The candidates are 9 crystals that contain lithium, and the target is a minimum direct gap of 0.938 eV, within 0.100 eV. Calculations with PBE in VASP treat them one at a time.

Earlier calculations give the formation energy of each candidate, listed in the table below.

| candidate | structure | formation energy (eV/atom) |
|---|---|---|
| Li3Ag2BrCl4 | R3m | -1.2804 |
| Li5AuCl6 | R3 | -1.5339 |
| Sr3LiTaO6 | R-3c | -2.8425 |
| Li2PbSb2O7 | I4/mmm | -1.5189 |
| Li4Ti2SiGeO10 | P-4m2 | -2.5228 |
| Li6CdCl8 | Fm-3m | -1.6841 |
| Li2TaNbO6 | Cm | -2.5931 |
| Li2Se3C | C2/m | -0.1783 |
| Li4PbSe2I2 | P4/mmm | -1.0266 |

For crystals that contain lithium, earlier results link a higher formation energy with a smaller minimum direct gap in most cases, which indicates where to look next.

The search opens with Li4Ti2SiGeO10, at 3.609 eV.

The value is too high, which points to a higher formation energy. The next candidate, Li4PbSe2I2 at -1.0266 eV/atom, gives 0.872 eV.

This crystal meets the target of 0.938 eV, so the search ends after two runs.